At which pressure does the lattice parameter a of AlB5N6 (R3) reach 4.590 Å, within 0.001 Å? We answer this with CHGNet 0.3.0 calculations in the chgnet package. We can run the calculation only at 0, 2, 4 and 6 GPa.

The search opens with a run at 2 GPa. It yields 4.606 Å.

The value so far is too high. Since pressure usually shortens the lattice parameters, the next run moves to 6 GPa, which gives 4.590 Å. Here the result reaches the target of 4.590 Å within the tolerance, and the search ends.